The task: find, among 9 crystals that contain indium, a crystal whose effective hole mass equals 0.082 mₑ to within 0.020 mₑ. PBE calculations in GPAW handle one candidate at a time. Earlier calculations give the minimum direct gap of each candidate, as the following table lists.

| candidate | structure | minimum direct gap (eV) |
|---|---|---|
| AlIn2As2P | P3m1 | 0.35 |
| Sc3In2N5 | Immm | 1.16 |
| ScInO3 | P2/m | 1.43 |
| Ga2InN3 | I-4m2 | 0.52 |
| Ga2InBiO6 | R3 | 2.44 |
| Na2In2S3 | C2/m | 1.36 |
| InB3N4 | P-6m2 | 0.41 |
| Y2In3BP6 | Cm | 0.31 |
| Y3Sc2InN6 | P3m1 | 1.06 |

To choose candidates, we use a trend from earlier results: among crystals that contain indium, a larger minimum direct gap mostly comes with a larger effective hole mass.

The search begins with Na2In2S3 and obtains 0.613 mₑ. The value lies above the target, so the next candidate has a smaller minimum direct gap: Ga2InN3 at 0.52 eV, giving 0.169 mₑ. A straight line through the last two results places the target at a minimum direct gap of about 0.36 eV. Among the remaining candidates, AlIn2As2P comes nearest, with 0.35 eV, and gives 0.085 mₑ. That matches the target 0.082 mₑ within the tolerance, and the search stops at this crystal after three runs.